# Pressure required for a target density in BaAl4 (I4/mmm)

The question was at which pressure the density of BaAl4 (I4/mmm) reached 3.52 g/cm³, within 0.01 g/cm³. It was answered with SCAN calculations in VASP 6.6.1. Runs were available for 0, 1, 2 and 4 GPa, and only for these.

The run at 1 GPa came first and yielded 3.54 g/cm³. 0 GPa was run next and gave 3.48 g/cm³. It lay on the side indicated by physics, since pressure raises the density and the value so far had been too high. Between the neighbouring settings 0 GPa and 1 GPa, the results bracketed the target of 3.52 g/cm³, yet neither lay within the tolerance. The nearer of the two was 1 GPa, at 3.54 g/cm³. Interpolating in a straight line gave about 0.7 GPa for the target.